Among 12 point defects in crystals that contain aluminium, the goal is a substitution energy of 6.8 eV, within 0.2 eV. Candidates are calculated individually with PBE using VASP.

Earlier calculations give the change in volume per atom for every candidate, listed below.

| candidate | crystal structure | defect | change in volume (%) |
|---|---|---|---|
| TiTaAl6 | Cmmm | Mo-doped, cell of 32 atoms | -0.820 |
| Al2AsP | P-3m1 | Ge-doped, cell of 48 atoms | 0.626 |
| AlNi2SbO6 | R3 | Zn-doped, cell of 40 atoms | 1.131 |
| AlInCdO4 | Imma | N-doped, cell of 28 atoms | 0.349 |
| AlGa5As6 | P3m1 | Hg-doped, cell of 36 atoms | 1.100 |
| Al2Ga2SiO8 | Cm | Zn-doped, cell of 26 atoms | 2.823 |
| AlGaPN | R3m | Si-doped, cell of 28 atoms | 0.098 |
| AlPt3 | I4/mcm | Sn-doped, cell of 32 atoms | 1.368 |
| MgAl2O4 | R3m | F-doped, cell of 28 atoms | 3.262 |
| Al2O3 | R-3c | W-doped, cell of 40 atoms | 2.845 |
| ZnAl6 | R-3m | Ga-doped, cell of 28 atoms | 0.344 |
| Sc2AlInN4 | C2/m | Ga-doped, cell of 32 atoms | 0.730 |

Earlier results show that, for point defects in crystals that contain aluminium, those with a larger change in volume per atom mostly have a higher substitution energy. The choice of candidates follows this. I started with Mo-doped TiTaAl6, whose substitution energy comes out as 0.0 eV. That is too low, so the next candidate should have a larger change in volume per atom: W-doped Al2O3, with 2.845 %. It gives 6.8 eV. That is within tolerance, so this crystal is the answer to the search.